A transverse speed of sound of 4.69 km/s, within 0.09 km/s, is sought among 9 crystals that contain carbon. Candidates are calculated one after another with PBEsol in the unnamed plane-wave code. The mean atomic mass of each candidate is already known. It is listed below.

```
candidate	structure	mean atomic mass (u)
TiRuWC	P6_3mc	86.20
TaAlC2	P4/mmm	57.99
Hf3TaSiC	Aem2	126.09
Nb2VCN2	P-6m2	46.13
VWC2	R3m	64.70
HfVWC2	R3m	87.46
MoSi2C3	P3m1	31.36
VW3CN3	P3m1	82.06
Zr4CN3	I4/mmm	52.37
```

The search was guided by earlier results for crystals that contain carbon. In these, the transverse speed of sound is mostly lower where the mean atomic mass is higher. The first calculation, for Zr4CN3, gives 4.87 km/s. This is too high. A crystal with a higher mean atomic mass is next. This is VWC2, with a mean atomic mass of 64.70 u. It gives 2.48 km/s. A straight line through the last two results puts the target at a mean atomic mass of about 53.30 u. Of the remaining candidates, TaAlC2 comes nearest, with 57.99 u. It gives 4.39 km/s. Of the values computed in three runs, the one for Zr4CN3 (4.87 km/s) came closest. By those results and the search rule, the wanted crystal should have a mean atomic mass between 52.37 u and 57.99 u. No untried candidate falls there, so the search ends without a result.